For SiO2 (P4_12_12), runs with HSE06@PBE in GPAW were used to locate the thickness of a film with (001) faces that gives a minimum direct gap of 5.599 eV ± 0.008 eV. The geometries used here were obtained from an earlier relaxation with PBE. Calculations are available only at the following settings: 7.1, 8.8, 10.6 and 12.4 Å.

The run at 8.8 Å, the first of the series, gives 5.509 eV. The result lies below the target. To establish the direction, a second calculation is performed at 7.1 Å, which yields 5.444 eV. The last step moved away from the target, so the next run is made on the other side, at 10.6 Å. It gives 5.565 eV. The change was in the correct direction but too small, so the search continues to 12.4 Å, which gives 5.594 eV. The search therefore ends, having required four runs in total.